We search for the biaxial strain in the (0001) plane that brings the band gap of ZnBeS2 (R3m) to 3.290 eV within 0.020 eV, using MS2 in VASP. The setup permits calculations at -1.6, -0.8, 0, +0.8 and +1.6 % and at no other settings.

Starting at +1.6 %, the result is 3.354 eV. The search opens at the extreme end of the range, and the result there is too high. That leaves settings on one side only. We run +0.8 % next and obtain 3.279 eV.

That meets the target of 3.290 eV within the tolerance, and the search stops. Exactly 3.290 eV falls at approximately +0.917 % when we interpolate between runs.